Determination of the thickness of a film with (111) faces that gives Co (fcc) the required density of states near the Fermi level

At which thickness of a film with (111) faces does Co (fcc) attain a density of states near the Fermi level of 1.091 states/eV per atom, within a tolerance of 0.006 states/eV per atom? Calculations with PBEsol in VASP 6.6.1 are used to answer this. Runs can be carried out at 6, 10, 14 and 18 Å only.

The search begins at 10 Å, where the result is 1.143 states/eV per atom. This is too high. Since a single run does not show in which direction to move, a second run is made at 14 Å, giving 1.091 states/eV per atom. This value agrees with the target of 1.091 states/eV per atom within the tolerance, so no further run is required.